For Rb4PdPtF12 (R-3m), the pressure is varied until the volume per atom reaches 15.879 Å³ within 0.300 Å³. All runs use PBE in VASP. Only the settings 0, 1.5, 3 and 6 GPa are supported for runs.

The initial run is made at 0 GPa and gives 18.924 Å³. The result is too high, and because pressure lowers the volume per atom, the search moves to 3 GPa. This run gives 16.552 Å³.

The last step went the right way but not far enough. The next run goes further, to 6 GPa, and gives 15.276 Å³. Between 3 GPa and 6 GPa the result passes the target of 15.879 Å³, but both values stay outside the tolerance and no further setting is available. The best result is 15.276 Å³, at 6 GPa. A straight line through the two results reaches the target at about 4.6 GPa.